# Selecting from crystals that contain hafnium by effective hole mass

Sought: a crystal among 11 crystals that contain hafnium with an effective hole mass of 0.29 mₑ, to within 0.02 mₑ. Calculations use LDA in GPAW 26.7.0, one candidate after another. The crystal structures were relaxed beforehand with r2SCAN+D3(BJ).

The following values of band gap for the candidates come from earlier calculations.

```
candidate   structure  band gap (eV)
ZrHfSe3S           Cm            0.3
HfSn2S6          C2/m            0.5
HfSn2SeS5        P3m1            0.6
Hf3Se5S          P31m            0.5
ZrHfSn2S8          Pm            0.8
Hf2TiS6          C2/m            0.4
Hf2SnS6          C2/m            0.6
HfSeS            P2/m            0.4
Hf3SeS5            R3            0.8
Hf3Se5S            R3            0.4
ZrHf2Se4S2         Cm            0.5
```

Within crystals that contain hafnium, band gap and effective hole mass mostly rise together in earlier results, with a larger band gap giving a larger effective hole mass. This guides which candidate comes next.

First up is ZrHfSn2S8, with a result of 0.70 mₑ.

Too high, so the search moves to a smaller band gap. Hf3Se5S (P31m), at 0.5 eV, gives 0.30 mₑ.

It is therefore the crystal that was sought, and no further candidates need checking.